Finding the share of Se replaced by Te that gives ZnSe (zinc blende) a chosen density

This search looks for the share of Se replaced by Te that gives ZnSe (zinc blende) a density of 5.366 g/cm³. The tolerance is 0.020 g/cm³. Each run uses PET-OMAD-S in UPET. Settings are fixed in advance. They are 0, 25, 50, 75 and 100 %, and runs are possible at these only.

The opening run uses 50 %. It yields 5.572 g/cm³.

The result lies above the target. A second setting is needed to see the trend. At 0 %, the value is 5.356 g/cm³. The target is met. The search ends here, after two runs.